# The mean nearest-neighbour distance as a criterion for choosing among crystals of space group P6_3/mmc

There are 11 crystals of space group P6_3/mmc to choose from. We look for one with a mean nearest-neighbour distance of 2.3486 Å, within 0.0300 Å, calculating one candidate at a time with PBE in the unnamed code.

The candidates and their known mean atomic masses appear in the table.

| candidate | mean atomic mass (u) |
|---|---|
| NiAgO2 | 50 |
| Li2AuP | 60 |
| ScAl3C3 | 23 |
| Nb2AlC | 56 |
| ReB2 | 69 |
| Ti2SnC | 57 |
| Hf2PbC | 144 |
| Cs2O | 94 |
| BaTiO3 | 47 |
| MgHfSi | 77 |
| HfTiSi | 85 |

The choice is guided by a trend seen in earlier results for crystals of space group P6_3/mmc. In these, the mean nearest-neighbour distance is mostly larger where the mean atomic mass is higher.

The first candidate is NiAgO2. Its mean nearest-neighbour distance comes out as 2.0018 Å. The next candidate, MgHfSi, has a higher mean atomic mass of 77 u, since the last result was too low. It gives 2.7261 Å. Through the two latest results we draw a straight line, which meets the target near a mean atomic mass of 63 u. We take Li2AuP, with 60 u, and obtain 2.5277 Å. Too high a result points to a crystal with a lower mean atomic mass. The choice is Nb2AlC, with 56 u. It yields 2.3589 Å. The tolerance is satisfied. The search ends with this crystal.